## Tuning the band gap of MgCl2 (single layer) by share of Cl replaced by Br

The target was a band gap of 5.5 eV for MgCl2 (single layer), with a tolerance of 0.1 eV, and the setting to find was the share of Cl replaced by Br. All runs used PW91 in GPAW. The calculations could only be run at 0, 16.7, 66.7, 83.3 and 100 %.

My first run was at 83.3 %. It gave 4.9 eV. The result fell short of the target, and I did not yet know which way to go, so I ran 16.7 % next to find out. It gave 5.6 eV. That matched the target of 5.5 eV within the tolerance, so I stopped.